## Which biaxial strain in the (010) plane brings SnPbF4 (C222_1) to the target minimum direct gap?

We want the biaxial strain in the (010) plane that brings the minimum direct gap of SnPbF4 (C222_1) to 3.630 eV, allowing 0.007 eV either way. Calculations with r2SCAN in VASP 6.6.1 settle this. The workflow supports runs at -2, -1, 0, +1 and +2 % and at no other settings.

The starting point is 0 %, with a result of 3.554 eV.

This is below the target, and one point is not enough to show which way to move. A second run at -1 % gives 3.522 eV.

The linear estimate from the last two runs is about +2.4 %. The nearest setting we can use is +2 %, and it gives 3.633 eV.

This is close enough to the target of 3.630 eV, and the search ends after three runs.